At which pressure does Ba2SrTi3O9 (Cmmm) have a density of 6.41 g/cm³, within 0.03 g/cm³? We answer this question with PBEsol calculations in VASP. We can only run the calculations at 0, 5, 10 and 20 GPa.

We begin with a run at 0 GPa, which gives 5.85 g/cm³. So far the result is too low. We know that pressure raises the density. This points to 10 GPa, which yields 6.15 g/cm³.

The last two runs suggest, by a straight line, that the target lies at about 18.7 GPa. We therefore run at 20 GPa, the closest available choice, and get 6.40 g/cm³. This meets the target of 6.41 g/cm³ within the tolerance, and the search finishes after three runs.

To keep track of the steps, the table below sets out every run in the order in which it happens.

```
pressure (GPa)	density (g/cm³)
0	5.85
10	6.15
20	6.40
```